Using the unnamed code at the PBE level, I search for the share of B replaced by Al that brings the density of BSb (zinc blende) to 5.33 g/cm³, with a tolerance of 0.10 g/cm³. I could only run calculations at 0, 25, 50, 75 and 100 %, so the answer is restricted to these settings.

My first run, at 100 %, gives 4.10 g/cm³.

My first result, obtained at one limit of the settings, was below the target. With only one direction left to explore, I ran 50 % next and obtained 4.87 g/cm³.

A linear estimate from the last two points gives about 20 %. I therefore run at 25 %, the nearest available setting, and get 5.35 g/cm³.

This is close enough to 5.33 g/cm³ to meet the tolerance, and I stopped there.